We determine the thickness of a film with (001) faces at which KNaTe (Pnma) has a mean nearest-neighbour distance of 3.210 Å. The tolerance is 0.004 Å. Calculations use r2SCAN as implemented in VASP 6.6.1. Calculations are available only at 4.6, 9.2, 13.9 and 18.5 Å.

The initial setting is 9.2 Å. It yields 3.157 Å.

This value is too low. One run does not show the direction, so we try 4.6 Å. It gives 3.128 Å.

The previous step increased the distance to the target. We therefore try 18.5 Å on the other side. The result is 3.208 Å.

With this result inside the tolerance, the search stops.